The task was to find the biaxial strain in the (0001) plane at which the mean nearest-neighbour distance of BiSe (P-3m1) reached 2.9215 Å, within 0.0006 Å. This was answered with calculations using LDA in VASP 6.6.1. Only the settings 0, +0.5, +1 and +1.5 % were accessible to the calculations.

At 0 %, the first calculation gave 2.9174 Å. The value at that point was too low. Since stretching a crystal usually moves its atoms apart, the next run used +1 %, which gave 2.9253 Å. The last two runs, joined by a straight line, pointed to about +0.52 %. The next run was therefore made at +0.5 %, the nearest available setting, and gave 2.9213 Å. This was close enough to the target, and we stopped the search at that point.